A target longitudinal speed of sound among crystals of space group Cm

Which crystal, of 11 crystals of space group Cm, reaches a longitudinal speed of sound of 3.407 km/s, within 0.060 km/s? Candidates are calculated singly with PET-OMat-S in UPET. Each candidate's volume per atom is already known from earlier calculations, as listed below.

| candidate | volume per atom (Å³) |
|---|---|
| NbW2CN2 | 11.34 |
| Si7Ge8C | 20.38 |
| TiTa3Nb2C3 | 13.93 |
| AlIn3Bi2As2 | 32.85 |
| Ga4In2As3N3 | 18.59 |
| Al6Sb3AsP2 | 25.76 |
| CoCu | 11.35 |
| Zr7HfC5N3 | 12.64 |
| Ga8SbP7 | 21.88 |
| Al3Ga3As4P2 | 22.68 |
| GaInAsN | 19.47 |

Earlier results for crystals of space group Cm show that those with a larger volume per atom mostly have a lower longitudinal speed of sound. This guides the choice of candidate.

1. The search starts with TiTa3Nb2C3, which gives 5.638 km/s.
2. That is too high, so the next candidate has a larger volume per atom: Al6Sb3AsP2, at 25.76 Å³. It gives 5.322 km/s.
3. Above the target. AlIn3Bi2As2 has a larger volume per atom, 32.85 Å³, and gives 3.384 km/s.

The result lies within the tolerance, so this is the crystal being sought.